We want to find, among 9 films with (001) faces that contain ruthenium, one with a density of states near the Fermi level of 1.33 states/eV per atom give or take 0.04 states/eV per atom. Each candidate is calculated in turn using the unnamed plane-wave code with PBE. From earlier calculations, the mean nearest-neighbour distance of every candidate is already known:

```
candidate       crystal structure                     film  mean nearest-neighbour distance (Å)
RuW2Mo(001)                     –   9 Å, Ru at the surface                                2.631
RuW2Mo4(001)                    –  10 Å, Ru at the surface                                2.625
AlCoRu(001)                     –   8 Å, Ru at the surface                                2.488
Fe5Ni7Ru2(001)                  –   9 Å, Ru at the surface                                2.459
PtRu2(001)                   Immm                   16.5 Å                                2.654
SrRuO3(001)                  Pnma                    8.4 Å                                2.060
Ni2RuSi6(001)                Immm                   17.5 Å                                2.359
Mn2Ru3(001)                  Immm                   13.3 Å                                2.568
IrRu2(001)                   C2/m                   18.7 Å                                2.630
```

The search draws on a trend seen in earlier results for films with (001) faces that contain ruthenium: a larger mean nearest-neighbour distance mostly comes with a higher density of states near the Fermi level.

The first candidate is IrRu2(001), and its density of states near the Fermi level comes out at 1.02 states/eV per atom.

Too low, so we pick a candidate with a larger mean nearest-neighbour distance. PtRu2(001) has 2.654 Å and gives 1.34 states/eV per atom.

Since the value is within the tolerance, this is the crystal the search was meant to find.